**Effect of strain along [100] under uniaxial stress on the volume per atom of La3NbO7 (Cmcm)**

Calculations with PET-MAD-S 1.6 in UPET locate the strain along [100] under uniaxial stress that brings the volume per atom of La3NbO7 (Cmcm) to 14.832 Å³, within 0.005 Å³. The runs are restricted to -2.4, -1.2, 0, +1.2 and +2.4 %.

A first calculation at 0 % yields 14.866 Å³. The result is too high, and because stretching a crystal usually gives it more volume, the correction points toward -1.2 %. The run there gives 14.841 Å³.

Going further in the same direction, the run at -2.4 % gives 14.817 Å³. The target of 14.832 Å³ lies between the results for the adjacent settings -2.4 % and -1.2 %, neither of which is within the tolerance. The search therefore ends without a match. The nearest result, 14.841 Å³, belongs to -1.2 %, and linear interpolation places the target at about -1.6 %.